**Matching a required density of states near the Fermi level within a set of crystals of space group R3**

For 9 crystals of space group R3, the density of states near the Fermi level is calculated with PBE in GPAW, candidate by candidate, until one reaches 1.24 states/eV per atom within 0.01 states/eV per atom. Before these calculations, all structures had been relaxed with PBEsol.

For all candidates, the mean atomic mass is known beforehand:

```
candidate   mean atomic mass (u)
Co3PtSi4                    60.5
Hf3Nb3SnSb                 131.8
CoNi3Si4                    43.4
Pd4Si3Ge                    72.8
Ti2MnCoO6                   30.6
FePt3Si4                    94.2
Co3NiSi4                    43.5
Si7Ge                       33.7
Ni4Si3Ge                    49.0
```

In crystals of space group R3, the density of states near the Fermi level is mostly higher when the mean atomic mass is higher, as earlier results show. The search uses this trend to pick candidates.

The first run, for Ni4Si3Ge, yields a density of states near the Fermi level of 0.34 states/eV per atom. Too low. The next candidate, Hf3Nb3SnSb, has a higher mean atomic mass of 131.8 u and gives 1.25 states/eV per atom. This crystal is the one that was looked for, and the search ends after two runs.